The task is to find, among 11 crystals that contain tin, one whose minimum direct gap equals 1.26 eV to within 0.10 eV. Candidates are calculated one after another with G0W0@PBE, using VASP. The geometries were not optimised in these calculations but taken from an earlier relaxation with rVV10.

The table below gives the known mean atomic mass of every candidate.

| candidate | mean atomic mass (u) |
|---|---|
| MgGe2SnO4 (P4mm) | 44.0 |
| TiSnSe2S2 (P3m1) | 64.8 |
| Sr2TiSnO6 (P4/mmm) | 43.8 |
| Ca2TiSnO6 (P4mm) | 34.3 |
| Ba2TiSnO6 (P4/mmm) | 53.7 |
| SnS (Pnma) | 75.4 |
| Sn2SeS (Pmn2_1) | 87.1 |
| Ge3SnSe2S2 (Pm) | 69.8 |
| Sn4TeSeS2 (Pm) | 93.2 |
| SnSeS (P3m1) | 76.6 |
| TiSnPb2O6 (P4mm) | 67.7 |

Earlier results for crystals that contain tin show that those with a higher mean atomic mass mostly have a smaller minimum direct gap, and this guides the choice among the candidates.

1. The search starts with Ba2TiSnO6, which gives 3.08 eV.
2. Since the value is too high, the next candidate should have a higher mean atomic mass. Sn2SeS, with 87.1 u, gives 1.31 eV.

That matches the target of 1.26 eV, so this crystal is the one being looked for.